Which of 14 crystals that contain silver has a minimum direct gap of 1.22 eV, within 0.08 eV, is settled here by calculating the candidates one after another with PBE in VASP 6.6.1. Each candidate's mean atomic mass is known in advance, as the following table shows.

```
candidate,mean atomic mass (u)
Cs2GaAgCl6 (P-3m1),66
AgGaS2 (R3m),60
Cu5AgI6 (Pm),99
La3AgSiS7 (P6_3),65
AgP2 (P2_1/c),57
K5AgSe3 (P-62m),60
KAgGeF6 (F-43m),37
NaAgCl2 (P3m1),50
SrZrAg2Se4 (Cmm2),89
K4NaAgCl6 (Cmmm),42
LiAgIBr (R3m),80
ScAgO2 (P6_3/mmc),46
TlAg3Se2 (C2/m),114
Rb5AgSe3 (P-62m),86
```

Earlier results for crystals that contain silver show that those with a higher mean atomic mass mostly have a smaller minimum direct gap. This guides the choice among the candidates.

1. A first calculation for La3AgSiS7 yields 2.10 eV.
2. To bring the value down, the next candidate is SrZrAg2Se4, whose mean atomic mass is higher at 89 u. The result is 1.17 eV.

Here the tolerance is met, and this crystal is the one that was looked for.